Among 11 crystals that contain tin, a crystal is sought whose transverse speed of sound equals 2.1 km/s to within 0.1 km/s. Candidates are calculated one after the other with PBEsol in the unnamed plane-wave code.

The table below lists the candidates together with their mean atomic masses, which are already known.

```
candidate   structure  mean atomic mass (u)
TiSiGeSnO8       Imm2                    33
CoSnPb           Ima2                   128
Si5Sn3           Pmm2                    62
Cu3Ag3Sn2       P-6m2                    94
TiSnO4           Cmmm                    38
MgAg2SnS4       I-42m                    61
Ag2SnTe2Se     Cmc2_1                   111
SnSiO4          F-43m                    35
NiSn2           P-3m1                    99
SrSnS2         P2_1/c                    68
SiSnN2O            Cc                    38
```

In earlier results for crystals that contain tin, the mean atomic mass and the transverse speed of sound mostly move in opposite directions: a higher mean atomic mass goes with a lower transverse speed of sound. This is used to select candidates.

The first crystal calculated is Cu3Ag3Sn2, with the result 1.9 km/s.

As the value falls short of the target, the next candidate is chosen with a lower mean atomic mass. This is SrSnS2 (68 u), which yields 2.1 km/s.

This crystal is the one looked for, and no further candidates need to be examined.